Locating a target value of effective hole mass among crystals that contain aluminium

We sought, among 10 crystals that contain aluminium, a crystal with an effective hole mass of 0.40 mₑ, within 0.01 mₑ. The effective hole mass was calculated for one candidate at a time with LDA in SIESTA. The band gap of each candidate, as known from earlier calculations, is listed in the table below.

```
candidate    structure  band gap (eV)
Al4Se3S           P3m1          0.998
Al4SbAsP2           Cm          0.744
AlAuTe2          I-42d          0.375
Al3Ga4As7           P1          1.153
Al2Ga2InP5        Imm2          1.330
AlGaIn3N5          R3m          0.439
Sc2AlInN4        P-4m2          1.910
Al3InSbAs3          Cm          0.719
AlGa2In2As5         P1          0.421
Al3In2As5           C2          1.070
```

For crystals that contain aluminium, earlier calculations indicate that the effective hole mass is mostly larger where the band gap is larger. This relation informed the order in which candidates were examined.

1. We began with Al3InSbAs3, obtaining an effective hole mass of 0.16 mₑ.
2. Since the result is too low, a candidate with a larger band gap was selected, namely Al4Se3S (0.998 eV), which gives 0.40 mₑ.

The search thus ends with this crystal, whose value agrees with the target of 0.40 mₑ within the tolerance.